The volume per atom of Fe2Co3Ag3 (P4mm) is to be brought to 13.69 Å³, within 0.01 Å³, by varying the strain along [100] under uniaxial stress. Each run is an EAM calculation in LAMMPS 22 Jul 2025. Only the settings -1.2, 0, +1.2 and +2.4 % are available for runs.

At 0 % the first run gives 13.72 Å³.

So far the value is too high, and stretching a crystal usually gives it more volume. Hence the next run uses −1.2 %. Result: 13.68 Å³.

The result is close enough to 13.69 Å³, and the search is complete after two runs.